The question was which of 12 crystals that contain selenium had an effective hole mass of 0.402 mₑ, within 0.030 mₑ. I calculated the effective hole mass for one candidate at a time with vdW-DF-C09 in SIESTA.

For each candidate, the band gap from earlier calculations is shown in the table.

| candidate | structure | band gap (eV) |
|---|---|---|
| Cd3TeSe2 | I-4m2 | 0.5 |
| Mg2Zn2CdSe5 | Imm2 | 1.5 |
| ZrHfSe4 | P-4m2 | 0.3 |
| Mg3TeSe2 | I-4m2 | 2.1 |
| Cs2HgSe | Heusler | 1.8 |
| ScSb3Te5Se | Pm | 0.5 |
| AlGaSe5 | I-4 | 1.6 |
| Li2ZnGeTe2Se2 | P1 | 1.2 |
| Al2Cu2SeS3 | C2 | 1.8 |
| ZrHf2TeSeS4 | Cm | 0.3 |
| BaNa2SiSe4 | I-42m | 2.4 |
| PSeS | C2/m | 0.4 |

I relied on a trend seen in earlier results for crystals that contain selenium: a larger band gap mostly came with a larger effective hole mass.

1. The first candidate was ScSb3Te5Se, and its effective hole mass came out as 0.134 mₑ.
2. Since the value was too low, I went for Li2ZnGeTe2Se2, with a larger band gap of 1.2 eV. It came out at 0.342 mₑ.
3. The last two points, on a straight line, pointed to a band gap of about 1.4 eV. Among the remaining crystals, Mg2Zn2CdSe5 with 1.5 eV was closest. It gave 0.393 mₑ.

The result was within the tolerance, so the search among the crystals ended here after three runs.